# A target formation energy among crystals of space group R3

Which of 13 crystals of space group R3 has a formation energy of −0.90 eV/atom, within 0.10 eV/atom? To find out, we run MACE-MPA-0 calculations in MACE, one candidate per run. Here is the volume per atom for every candidate, taken from earlier calculations:

\begin{tabular}{lr}
\hline
candidate & volume per atom (Å³) \\
\hline
Nb2SnO6 & 14.39 \\
ScAlO3 & 10.26 \\
MgHfAl2O6 & 9.99 \\
Ga8AsP7 & 19.79 \\
TiAg2WS6 & 19.74 \\
MgCdSn2O6 & 12.51 \\
Ti3Cu2P6TeO24 & 13.38 \\
LiCuBi2S6 & 21.72 \\
TiBe2GeO6 & 9.69 \\
Al3GaS6 & 17.90 \\
Sc3GaIn2N6 & 14.42 \\
Pt4Bi7Sb & 26.24 \\
Sc2GaInS6 & 20.95 \\
\hline
\end{tabular}

So for crystals of space group R3, earlier results say the volume per atom and the formation energy mostly rise together. A larger volume per atom tends to mean a higher formation energy, and we pick on that basis.

1. We start with TiBe2GeO6, whose formation energy comes out as −2.43 eV/atom.
2. The result lies below the target. The next candidate therefore has a larger volume per atom, namely Al3GaS6 at 17.90 Å³, and gives −0.87 eV/atom.

So the search is over, since this crystal is the one being looked for.